The question here is which of 8 crystals that contain lead has an effective electron mass of 0.319 mₑ, within 0.020 mₑ. We calculate the effective electron mass one candidate at a time, with rev-vdW-DF2 in Quantum ESPRESSO. Earlier calculations give the band gap of all candidates, collected in the following table.

```
candidate	band gap (eV)
Sr2Pb2SO3 (Fmm2)	0.650
CdPbCl4 (P2/m)	3.236
SrPbF4 (P4/nmm)	4.187
SnPb3Br8 (P-6m2)	2.316
SnPbI4 (P2/m)	1.891
SnPbCl4 (R-3m)	2.268
PbSnS2 (R3m)	0.730
SnPb5O8 (P-1)	2.340
```

In earlier results for crystals that contain lead, the effective electron mass was mostly larger where the band gap was larger. We use that to pick the next candidate.

The first candidate is PbSnS2, and its effective electron mass comes out at 0.389 mₑ. That is too high, so we move to a crystal with a smaller band gap: Sr2Pb2SO3, at 0.650 eV. It gives 0.330 mₑ. This is the crystal we were looking for, and the search ends here.